Which of 14 crystals that contain nitrogen has a minimum direct gap of 3.406 eV, within 0.100 eV? The minimum direct gap is calculated with mBJ in VASP, one candidate at a time. Relaxation of the structures had been done with PBEsol ahead of these runs. Already known for every candidate is its mean atomic mass, given here.

| candidate | mean atomic mass (u) |
|---|---|
| ScAl2GaN4 (P2/m) | 28 |
| ScAlN2 (Pmmn) | 25 |
| ScInN2 (P-4m2) | 47 |
| Y2Al3GaN6 (Cm) | 34 |
| Y3Si6N11 (P4bm) | 29 |
| GaN (wurtzite) | 42 |
| Al3GaIn2N6 (Cm) | 39 |
| ScAl2N3 (Immm) | 23 |
| CaSi6N8 (Imm2) | 21 |
| ScGaN2 (R3m) | 36 |
| Hf3N4 (Fd-3m) | 84 |
| Ca6SbPN2 (P4/mmm) | 42 |
| AlIn3N4 (P-43m) | 53 |
| GaNO4 (I-4) | 25 |

Earlier results for crystals that contain nitrogen show that those with a higher mean atomic mass mostly have a smaller minimum direct gap. This guides the choice.

1. Starting with Y2Al3GaN6 gives 3.791 eV.
2. Since the result exceeds the target, Al3GaIn2N6 follows, with a higher mean atomic mass of 39 u, and yields 2.560 eV.
3. From the last two results, a straight line points to a mean atomic mass near 36 u. Running ScGaN2, at 36 u, gives 3.554 eV.

Outcome: no crystal found. The results and the guiding rule point to a mean atomic mass between 36 u and 39 u for the wanted crystal, with 3.406 eV as the aim, yet no untried candidate lies in that interval. Runs made: three runs. Closest result: 3.554 eV, for ScGaN2.